The task is to find which of 12 crystals that contain tin has a minimum direct gap of 2.549 eV, to within 0.090 eV. The minimum direct gap is calculated for one candidate at a time with PBE+D3(BJ) in CP2K.

For each candidate, the mean nearest-neighbour distance from previous calculations is tabulated below.

```
candidate   structure  mean nearest-neighbour distance (Å)
CaSnNCl           R3m                                2.513
Mg5Sn2O7         C2/m                                2.083
RbSnIBr2       P4/mmm                                3.174
K2SnPbO3           C2                                2.319
Si5SnC6          P31m                                1.902
SrGaSnH          P3m1                                2.189
GeSnS4           P2/m                                2.472
CaCu2SnSe4      I-42m                                2.504
MgSnO3            R-3                                2.060
BaSnNCl           R3m                                2.754
SnSeS              Cm                                2.659
ZnSnO3            R-3                                2.048
```

In crystals that contain tin, earlier calculations show the minimum direct gap tending to be smaller when the mean nearest-neighbour distance is larger. Candidates are chosen with this in mind.

First candidate: K2SnPbO3, giving a minimum direct gap of 1.150 eV.

This is below the target, so a crystal with a smaller mean nearest-neighbour distance was chosen next: Si5SnC6, whose mean nearest-neighbour distance is 1.902 Å. It gives 2.510 eV.

This is the crystal sought, and the search ends after two runs.